## Setting the volume per atom of AlCuAg (P3m1) by varying the strain along [0001] under uniaxial stress

Which strain along [0001] under uniaxial stress gives AlCuAg (P3m1) a volume per atom of 15.23 Å³, allowing 0.01 Å³? The answer comes from calculations with EAM, run in LAMMPS 22 Jul 2025. Runs can only be done at -2.4, -1.2, 0, +1.2 and +2.4 %. Nothing in between is available.

The first run, at 0 %, gives 15.36 Å³.

The value so far is too high. Since stretching a crystal usually gives it more volume, the next run moves to -2.4 %, which gives 15.23 Å³. That is close enough to the target of 15.23 Å³, so the search stops here after two runs.